At what biaxial strain in the (001) plane does the maximum zone-centre phonon frequency without LO shift of InAlSb2 (I-42d) reach 298 cm⁻¹, within 1 cm⁻¹? We answer this with PBEsol calculations in VASP. Runs are limited to 0, +1, +2 and +3 %, and no intermediate settings are available.

We begin at 0 %, which gives 311 cm⁻¹.

A value that is too high at the outermost setting leaves only one direction for the search. The next run therefore used +2 %, and the value obtained was 298 cm⁻¹. The result is within the tolerance of the target value, so no further runs are needed.